We search 11 crystals that contain barium for one with a density of states near the Fermi level of 0.61 states/eV per atom, within 0.04 states/eV per atom. Each candidate is calculated in turn with PBE in FLEUR MaX-R8.1. The structures used here come from an earlier relaxation with PBEsol.

Below, each candidate is shown with its mean atomic mass, which is known beforehand.

\begin{tabular}{lrr}
\hline
candidate & structure & mean atomic mass (u) \\
\hline
BaIr2B2 & I4/mmm & 108.68 \\
BaCaSi4 & P2/m & 48.29 \\
BaHgBi & P-6m2 & 182.30 \\
BaLa2Zr & P-6m2 & 126.59 \\
BaLu2Zr & P-6m2 & 144.62 \\
BaMn2Sb2 & I4/mmm & 98.15 \\
BaIn2AgPd & I4mm & 116.25 \\
BaPtSb & P-6m2 & 151.39 \\
BaLi5 & P6/mmm & 28.67 \\
BaSi & Cmcm & 82.71 \\
BaLaSi4 & P2/m & 64.76 \\
\hline
\end{tabular}

In earlier results for crystals that contain barium, a higher mean atomic mass usually came with a higher density of states near the Fermi level. The search makes use of this. Our first choice is BaSi, with a result of 0.31 states/eV per atom. This is too low, so we go to a crystal with a higher mean atomic mass: BaIn2AgPd, whose mean atomic mass is 116.25 u. It gives 0.59 states/eV per atom. The search ends here, since this crystal is the one sought.